Target: a width of the top valence band of 2.66 eV, within 0.07 eV. Candidates: 9 crystals that contain zinc. Method: r2SCAN in the unnamed code, one candidate per run. The table lists the shortest interatomic distance for each candidate, taken from earlier calculations.

```
candidate     structure  shortest distance (Å)
ZnS         zinc blende                   2.33
ZnSiP2     chalcopyrite                   2.26
ZnS            wurtzite                   2.33
ZnSe        zinc blende                   2.45
Cu2ZnSnS4           I-4                   2.30
ZnO            wurtzite                   1.97
InGaZnO4            R3m                   1.91
ZnSnP2     chalcopyrite                   2.38
ZnTe        zinc blende                   2.65
```

Within crystals that contain zinc, earlier results indicate that the width of the top valence band is mostly larger where the shortest interatomic distance is larger. This guides which candidate comes next. The first run, on ZnO, yields 1.83 eV. Since the result lies below the target, ZnSiP2 comes next, with a larger shortest interatomic distance of 2.26 Å. Its value is 1.27 eV. The result for ZnSiP2 moved away from the target, against the rule of thumb, so the shortest interatomic distance is not all that counts. The search goes on. Since the result lies below the target, ZnTe comes next, with a larger shortest interatomic distance of 2.65 Å. Its value is 2.63 eV. With this result, the crystal sought is found after three runs.